At which biaxial strain in the (0001) plane does P (R-3m) have a refractive index at 589 nm of 4.826? We accept a deviation of 0.004. The calculations use MS-B86bl in VASP. We did not relax the structures with the same method. The relaxation was done before, with r2SCAN+D3(BJ). Only the settings -3, -2, -1 and 0 % can be used for the runs.

The search starts at 0 %, with a result of 4.914. The result of the first run, at an end setting, is too high. This leaves settings on one side only. So -2 % is the next choice. It gives 4.876. The last step went the right way, but not far enough. We go further, to -3 %. This gives 4.825. This is close enough to 4.826. We stop after three runs. Between the runs, interpolation gives exactly 4.826 at about -2.98 %.